## Finding the biaxial strain in the (010) plane that gives AlGa5Sb3N3 (Pm) a chosen volume per atom

We want the biaxial strain in the (010) plane that brings the volume per atom of AlGa5Sb3N3 (Pm) to 23.133 Å³, to within 0.060 Å³. Calculations with MACE-MPA-0 in MACE 0.3.16 are used to find it. The workflow can run calculations only at -1, 0, +1 and +2 %.

The search begins with a run at 0 %, which gives 22.740 Å³.
So far the result is too low, and stretching a crystal usually gives it more volume. The search therefore moves to +1 %, on the side that corrects this, and obtains 23.118 Å³.
With 23.118 Å³ at +1 %, the target is met, after two runs.